**Which pressure gives YScAlN3 (I4mm) the change in volume per atom we want**

Using CHGNet 0.3.0+D3(BJ) in the chgnet package, we look for the pressure at which YScAlN3 (I4mm) reaches a change in volume per atom of -5.7 %, allowing 0.2 % either way. The available settings are 3, 6, 9 and 12 GPa, and no others can be run.

Our first run is at 6 GPa, with a result of -3.2 %. That is too high, and from one run we cannot tell which way to go, so the second run is at 12 GPa. It gives -5.6 %. The target of -5.7 % is met within the tolerance, and the search ends here.